Crystals of space group P3m1 that contain sulfur screened for a target formation energy

There are 9 crystals of space group P3m1 that contain sulfur to choose from. The aim is a formation energy of -0.81 eV/atom, within 0.02 eV/atom. Candidates are calculated one after the other with PET-MAD-S 1.6 in UPET 0.3.1.

The mean atomic mass requires no new calculation. The table shows it for every candidate.

```
candidate  mean atomic mass (u)
Zn6SeS5                      53
Cd6SeS5                      76
Cd3HgSeS3                    89
MgHgS2                       72
Zn2HgTe2S                   103
Pb2TeS                      144
Zn8Se3S5                     58
Hg6SeS5                     120
Zn4TeSeS2                    67
```

We draw on earlier results for crystals of space group P3m1 that contain sulfur. In these, a higher mean atomic mass usually comes with a higher formation energy. The search is guided accordingly.

1. First, Zn8Se3S5 is calculated. Its formation energy is -0.95 eV/atom.
2. Too low. We move to a higher mean atomic mass and select Cd6SeS5, with 76 u. There the value is -0.81 eV/atom.

The result matches the target of -0.81 eV/atom. This crystal is the one sought.